Which of 11 films with (110) faces has an ionisation energy of 6.6 eV, to within 0.2 eV? Calculations with PBE in Quantum ESPRESSO 7.5, one candidate at a time, answer this. Earlier calculations give the following band gaps for the candidates.

| candidate | crystal structure | film | band gap (eV) |
|---|---|---|---|
| AlP(110) | zinc blende | 5.8 Å | 0.424 |
| CuCl(110) | zinc blende | 9.6 Å | 1.094 |
| TiO2(110) | rutile | 13.1 Å | 2.103 |
| SiCO4(110) | C222_1 | 4.5 Å | 6.371 |
| AlSb(110) | zinc blende | 13.2 Å | 0.711 |
| CaSe(110) | rock salt | 8.4 Å | 2.097 |
| ScCoTe(110) | half-Heusler | 10.7 Å | 0.153 |
| CdS(110) | – | 15 Å, S at the surface | 1.405 |
| CuInS2(110) | I-42d | 9.9 Å | 0.579 |
| BaS(110) | rock salt | 13.7 Å | 1.932 |
| BaO(110) | rock salt | 9.9 Å | 1.341 |

The choice is guided by earlier results for films with (110) faces, in which candidates with a larger band gap mostly have a higher ionisation energy.

We start with BaS(110), which gives 3.9 eV.

This is below the target, so we move to a crystal with a larger band gap, namely SiCO4(110) (6.371 eV), which gives 8.5 eV.

This is above the target, so we move to a crystal with a smaller band gap, namely TiO2(110) (2.103 eV), which gives 7.4 eV.

Since the value is too high, a crystal with a smaller band gap comes next. That is CaSe(110), at 2.097 eV, and it yields 4.5 eV.

Outcome: no match. The band gap being sought should lie between 2.097 eV and 2.103 eV, judging by the results and the rule behind the search, yet no untried candidate has a band gap in that interval. The best we managed was 7.4 eV, for TiO2(110).